Among 11 crystals of space group R-3m, the one with a maximum zone-centre phonon frequency without LO shift of 240.9 cm⁻¹, within 20.0 cm⁻¹, is sought. The maximum zone-centre phonon frequency without LO shift is calculated for one candidate at a time, with PET-MAD-S 1.6 in UPET 0.3.1.

Values of bulk modulus from earlier calculations are available for all candidates. They are shown here.

```
candidate  bulk modulus (GPa)
Zr2Nb2CN3              245.98
PtSn3S8                 47.05
Zr2Ti2CN3              248.60
ZnAl4Pd                 95.12
Pb2IN                   52.30
ZrMoSi2                135.99
NaInF4                  69.24
InCuTe2                 57.21
KScTe2                  23.59
K4BrCl3                 17.87
Zr5SiN8                208.21
```

It has been found for crystals of space group R-3m that, where the bulk modulus is higher, the maximum zone-centre phonon frequency without LO shift is mostly higher as well. This guides the search.

The first candidate is Zr2Ti2CN3. Its maximum zone-centre phonon frequency without LO shift comes out as 619.8 cm⁻¹. This is too high. So a crystal with a lower bulk modulus is taken next: ZnAl4Pd, with 95.12 GPa. It gives 303.1 cm⁻¹. By a linear estimate, a bulk modulus of about 64.98 GPa is needed. The closest remaining candidate is NaInF4 (69.24 GPa). The result is 489.9 cm⁻¹. For NaInF4, the value moved the wrong way. The bulk modulus is therefore not the only factor. The search goes on. A candidate with a lower bulk modulus was needed because the result was too high. KScTe2, with 23.59 GPa, gave 247.3 cm⁻¹. With this crystal, the search is complete after four runs.